Hf2Ti3B2C3 (Cm): setting the in-plane stress by biaxial strain in the (010) plane

The aim is to find the biaxial strain in the (010) plane at which the in-plane stress of Hf2Ti3B2C3 (Cm) reaches -2.59 GPa, to within 0.50 GPa. Calculations with PBE in GPAW 26.7.0 are used for this. Runs can be performed only at -1, -0.5, +0.5 and +1 %.

First run: -5.36 GPa at -1 %. The value so far is too low. Since more stretching needs more tensile stress, the next setting is +0.5 %, which gives 2.43 GPa. A straight line through the last two runs reaches the target at about -0.47 %. The nearest available setting is -0.5 %, which gives -2.59 GPa. That meets the target of -2.59 GPa within the tolerance, and the search stops after three runs.